# Screening crystals of space group I-4m2 for a target Fermi velocity

Goal: find one of 14 crystals of space group I-4m2 with a Fermi velocity of 6.32 ×10⁵ m/s, within 0.40 ×10⁵ m/s. Candidates are calculated one by one with PBE in GPAW. The structures used here come from an earlier relaxation with PBEsol.

The table lists the mean atomic mass of each candidate. These values are already known.

```
candidate  mean atomic mass (u)
HgTe                      164.1
CdTe                      120.0
AlCoNiCu                   52.0
NbRuGe2                    84.8
Ti2NiSi                    45.6
SiSn                       73.4
TaSi                      104.5
Fe2CoNi                    57.3
NbAl2Co                    51.5
NbAl2Ru                    62.0
NbAl2Ni                    51.4
CoNiPt2                   126.9
InSb                      118.3
NbAl2Ir                    84.8
```

For crystals of space group I-4m2, earlier results link the two properties. Those with a higher mean atomic mass mostly have a higher Fermi velocity. The next candidate is chosen on this basis. First candidate: HgTe. Result: 11.17 ×10⁵ m/s. The result is above the target. Next is CdTe, whose mean atomic mass is lower, at 120.0 u. It gives 10.58 ×10⁵ m/s. This is too high. So a crystal with a lower mean atomic mass is next: NbRuGe2, with 84.8 u. It gives 3.99 ×10⁵ m/s. Linear estimate: a mean atomic mass of about 97.2 u. Nearest remaining candidate: TaSi (104.5 u). Result: 6.44 ×10⁵ m/s. This is the one that was looked for. The search stops after four runs.